## Screening crystals of space group Cm that contain nitrogen for a target shear modulus

Target: a shear modulus of 117.49 GPa, within 5.00 GPa, among 17 crystals of space group Cm that contain nitrogen. Candidates are calculated one at a time with PET-OMat-S in UPET. Previously calculated formation energies of the candidates are as follows.

| candidate | formation energy (eV/atom) |
|---|---|
| Nb3AlC2N2 | -0.457 |
| Sc2AlGaN4 | -1.233 |
| Al5In3P4N4 | -0.460 |
| Al4GaInN6 | -1.004 |
| Al4As2PN | -0.567 |
| YSc4AlN6 | -1.731 |
| GaIn2N3 | -0.118 |
| Zr3Hf2TiN4 | -1.426 |
| NaLi3Ge8N12 | -0.347 |
| ZrNb2MoN4 | -0.919 |
| Al4In2P5N | -0.422 |
| Ta3Nb3C2N4 | -0.845 |
| Al5AsP3N | -0.622 |
| ZrHf5CN5 | -1.704 |
| In5AsP3N | -0.110 |
| In4SbPN2 | 0.194 |
| AlInB6N8 | -0.733 |

Among crystals of space group Cm that contain nitrogen, a higher formation energy mostly goes with a lower shear modulus, according to earlier results. The search uses this.

Candidate 1, NaLi3Ge8N12: shear modulus 83.37 GPa. That is too low. Next comes a crystal with a lower formation energy: AlInB6N8, at -0.733 eV/atom. It gives 114.50 GPa. This crystal is the one sought. Search complete.